In this exercise we ask at which thickness of a film with (111) faces the density of states near the Fermi level of Co (fcc) reaches 1.304 states/eV per atom, within 0.010 states/eV per atom. We answer the question with PBE calculations in VASP. Only 6.1, 10.2, 14.2 and 18.3 Å are available as settings for the runs, and any answer must be chosen from among them.

At 18.3 Å, where we start, the calculation gives 1.102 states/eV per atom. Run one took an extreme setting and fell short. Settings on one side are all that is left. Trying 14.2 Å gives 1.110 states/eV per atom. We are closer now, but not yet there, so we continue in the same direction to 6.1 Å and obtain 1.310 states/eV per atom. Since the value now falls within the tolerance, no further runs are needed, and the search finishes after three runs.